The question is at which biaxial strain in the (010) plane the strain normal to the plane of Ge2Sn2Te3S (Cm) reaches −0.446 %, within 0.100 %. I answered it with PBE calculations in VASP. The settings available are -2, -1, +1 and +2 %. No other values can be run.

I started at −1 %, which gives 0.501 %. The value so far is too high. Since a crystal that is stretched in a plane usually gets thinner across it, the next setting to try is +2 %, and that gives −0.961 %.

The linear estimate through the last two runs is about +0.9 %. Running the nearest setting, +1 %, gives −0.494 %. That meets the target within the tolerance, and the search ends here.